## A target surface energy among films that contain tungsten

Search among 13 films that contain tungsten for a surface energy of 1.6 J/m², within 0.1 J/m². Each candidate is calculated separately with PBEsol, using VASP. The following table lists the mean nearest-neighbour distance of each candidate, known from earlier calculations.

```json
[
  {"candidate": "TaWN2(11-20)", "crystal structure": "P3m1", "film": "4.5 Å", "mean nearest-neighbour distance (Å)": 1.9938},
  {"candidate": "NbWMo(100)", "crystal structure": "Fmm2", "film": "6.3 Å", "mean nearest-neighbour distance (Å)": 2.5834},
  {"candidate": "WN(11-20)", "crystal structure": "WC type", "film": "4.3 Å", "mean nearest-neighbour distance (Å)": 2.0962},
  {"candidate": "WSi2(101)", "crystal structure": "I4/mmm", "film": "5.9 Å", "mean nearest-neighbour distance (Å)": 2.5349},
  {"candidate": "BaWO4(110)", "crystal structure": "I4_1/amd", "film": "5.7 Å", "mean nearest-neighbour distance (Å)": 1.9233},
  {"candidate": "W3Mo2Si10(001)", "crystal structure": "Fmmm", "film": "11.3 Å", "mean nearest-neighbour distance (Å)": 2.5392},
  {"candidate": "WP(110)", "crystal structure": "I4_1md", "film": "4.5 Å", "mean nearest-neighbour distance (Å)": 2.4171},
  {"candidate": "VWSi3Ge(010)", "crystal structure": "Amm2", "film": "9.0 Å", "mean nearest-neighbour distance (Å)": 2.5262},
  {"candidate": "FeCo2WP2(100)", "crystal structure": "Pmn2_1", "film": "7.2 Å", "mean nearest-neighbour distance (Å)": 2.2290},
  {"candidate": "ZrVWC2(11-20)", "crystal structure": "R3m", "film": "9.3 Å", "mean nearest-neighbour distance (Å)": 2.0566},
  {"candidate": "Ni4W(110)", "crystal structure": "I4/m", "film": "8.0 Å", "mean nearest-neighbour distance (Å)": 2.4507},
  {"candidate": "Nb2WMo2(100)", "crystal structure": "C2/m", "film": "13.0 Å", "mean nearest-neighbour distance (Å)": 2.6574},
  {"candidate": "WSO(100)", "crystal structure": "Cmmm", "film": "6.9 Å", "mean nearest-neighbour distance (Å)": 2.0537}
]
```

Earlier results for films that contain tungsten show that those with a larger mean nearest-neighbour distance mostly have a higher surface energy. This guides the choice of the next candidate.

We start with Nb2WMo2(100). The result is 3.0 J/m². The last result is too high, so the next candidate has a smaller mean nearest-neighbour distance: FeCo2WP2(100), with 2.2290 Å. It gives 2.6 J/m². The value is above the target. The next candidate, TaWN2(11-20), has a smaller mean nearest-neighbour distance of 1.9938 Å and yields 1.6 J/m². The tolerance is met, and the search ends with this crystal.